### Finding the biaxial strain in the (001) plane that gives Al2NiRu (P4/mmm) the wanted minimum optical phonon frequency

For Al2NiRu (P4/mmm), which biaxial strain in the (001) plane gives a minimum optical phonon frequency of 163.8 cm⁻¹ within 0.9 cm⁻¹? Calculations with PBE in GPAW answer this. The run grid is fixed at -1.6, -0.8, 0, +0.8 and +1.6 %. Points between these settings cannot be run.

The first run is at 0 %. It gives 159.2 cm⁻¹.

Too low, and one point cannot show the trend. Second run at +1.6 %: 149.7 cm⁻¹.

A linear estimate puts the target near −0.77 %. The run at −0.8 %, the nearest available, gives 163.6 cm⁻¹.

That meets the target of 163.8 cm⁻¹ within the tolerance. No further runs are needed.